For NbReWS6 (single layer), the biaxial strain in its plane that brings the minimum direct gap to 1.18 eV within 0.02 eV was sought through calculations with PBE in VASP 6.6.1. Calculations can be performed only at the following settings: 0, +1.2, +2.4 and +3.6 %.

A first run was made at 0 % and gave 1.37 eV. Since the first run, at the outermost setting, gave too high a value, only one direction was left open. Accordingly, +2.4 % was examined next, and 1.22 eV was obtained. According to a straight line through the two latest results, the target lies at about +3.0 %. At +3.6 %, the nearest possible setting, 1.13 eV was obtained. The search ended without a suitable setting. The target of 1.18 eV lies between the results for the neighbouring settings +2.4 % and +3.6 %, but neither is within the tolerance. The closer of the two is +2.4 %, with 1.22 eV, and a straight line between the two results reaches the target at about +2.9 %.